The mean nearest-neighbour distance of MgZnSn6O8 (single layer) depends on the biaxial strain in its plane. We look for the biaxial strain in its plane at which it equals 2.117 Å, within 0.002 Å. All runs use PBEsol in VASP. Runs are possible only at the settings 0, +1, +2 and +4 %.

A first calculation at 0 % yields 2.097 Å. We have a value that is too low. It is known that stretching a crystal usually moves its atoms apart. That points the search toward +1 %. With +1 % we obtain 2.107 Å. From the last two points, a straight line predicts the target at roughly +2.0 %. We choose +2 %, which is closest. The result is 2.117 Å. The result agrees with the target 2.117 Å within the tolerance. We stop after three runs.